## Finding the isotropic strain at which Ru (hcp) reaches the wanted pressure

At which isotropic strain does the pressure of Ru (hcp) come to 18.1 GPa, within 2.0 GPa? We answer this with r2SCAN calculations in the unnamed plane-wave code. Only the settings -3, -2.5, -2, -1.5, -1 and −0.5 % are available for runs.

At −2.5 %, the first run gives 30.7 GPa. So far the result is too high, and compressing the lattice raises the pressure. The search therefore moves to −2 %, giving 23.7 GPa. A straight line through the last two runs reaches the target at about −1.60 %. The nearest available setting, −1.5 %, gives 17.1 GPa. This is within tolerance of the target, so the search ends.